## Search among crystals that contain cadmium for a given effective electron mass

A search is made among 11 crystals that contain cadmium for an effective electron mass of 0.224 mₑ, within 0.007 mₑ. One candidate at a time is calculated, with r2SCAN in the unnamed code.

The candidates and their band gap, taken from earlier calculations:

| candidate | structure | band gap (eV) |
|---|---|---|
| MgCdHgTe3 | Imm2 | 1.0 |
| NaCdAgSiS4 | I-4 | 1.9 |
| HfCd2SnO6 | C2/m | 2.4 |
| AlCd2AgTe4 | P1 | 0.6 |
| CdSiP2 | I-42d | 1.6 |
| Cd2BrCl3 | P-6m2 | 1.6 |
| ZnCd3Se2S2 | Cmm2 | 1.4 |
| HfCdN2 | P3m1 | 1.4 |
| Zn3CdO4 | R3m | 0.5 |
| MgZn2Cd3O6 | P3m1 | 0.5 |
| Mg2ZnCd2HgTe6 | C2 | 1.4 |

The choice was guided by earlier results for crystals that contain cadmium: where the band gap is larger, the effective electron mass is mostly larger as well.

1. The search starts with NaCdAgSiS4, for which an effective electron mass of 0.262 mₑ is obtained.
2. The value lies above the target. A smaller band gap is therefore sought, and CdSiP2, at 1.6 eV, gives 0.341 mₑ.
3. The rule of thumb fails for CdSiP2: its result lies further from the target. The band gap therefore does not decide alone. More candidates follow. Since the last value exceeds the target, a candidate with a smaller band gap is chosen. MgCdHgTe3 (1.0 eV) gives 0.097 mₑ.
4. Too low. Next comes HfCdN2, whose band gap is larger (1.4 eV). Result: 0.228 mₑ.

HfCdN2 meets the target of 0.224 mₑ with 0.228 mₑ, after four runs.